The task is to identify which of 9 crystals of space group P4/mmm that contain oxygen has a density of 6.0 g/cm³, within 0.1 g/cm³. The density is calculated for one candidate at a time with PBE in VASP. The mean atomic mass of each candidate is already known and is listed below.

| candidate | mean atomic mass (u) |
|---|---|
| BaSr2Nb3O9 | 49.02 |
| La2VAlO6 | 45.17 |
| LiScZn2O4 | 30.83 |
| CsYV2O6 | 41.97 |
| Ba2LaTi3O8 | 48.94 |
| LiLaTi2O6 | 33.76 |
| CsYHf2O6 | 67.48 |
| DyBi2BrO4 | 90.55 |
| Y2NiSiO6 | 36.06 |

The selection relies on a trend seen in earlier results for crystals of space group P4/mmm that contain oxygen: those with a higher mean atomic mass mostly have a higher density.

The search begins with LiLaTi2O6. Its density is calculated as 4.7 g/cm³. With the result too low, a candidate with a higher mean atomic mass is selected, namely BaSr2Nb3O9 at 49.02 u. It yields 6.0 g/cm³. The crystal sought has thus been found after two runs.